This search looks for the share of Sr replaced by Ca at which the volume per atom of SrSi2 (I4_1/amd) comes to 21.284 Å³, within 0.100 Å³. Each run uses PBEsol in GPAW. Only the values 0, 25, 50, 75 and 100 % can be sampled in the calculations.

We start at 25 %. The result is 21.733 Å³. This is too high. One run does not show which way to go, so a second run is made at 50 %. It gives 21.236 Å³. This is within the tolerance of the target. The search ends here.